The question here is at which share of As replaced by P the lattice parameter a of Al5Sb2As3 (C2) comes to 13.171 Å, to within 0.020 Å. Calculations with MACE-MPA-0 in MACE are used to find it. We are restricted here to a fixed set of settings, namely 0, 33.3, 66.7 and 100 %.

At 66.7 %, the first calculation yields 12.908 Å.

We are too low so far, but one point alone does not show the direction. A run at 33.3 % gives 13.028 Å.

Since the last step went the right way without going far enough, we take 0 %, further along. It yields 13.166 Å.

The run at 0 % gives 13.166 Å, close enough to 13.171 Å, and the search ends after three runs.